**Search over pressure for a target minimum direct gap of SrAs2O6 (P-31m)**

For SrAs2O6 (P-31m), the pressure is varied until the minimum direct gap comes to 6.79 eV, within 0.02 eV. The calculations use PBE0@PBE in GPAW. Before these calculations, all structures were relaxed with LDA. The choice of setting is restricted to 0, 2, 4 and 8 GPa.

The first run, at 0 GPa, gives 6.67 eV.
The value from the first run, taken at a range limit, is under the target. The search continues on the one open side with 4 GPa, which gives 6.88 eV.
The last two results, joined by a straight line, reach the target at about 2.3 GPa. At 2 GPa, the nearest available setting, the result is 6.78 eV.
2 GPa is the answer, with a result of 6.78 eV.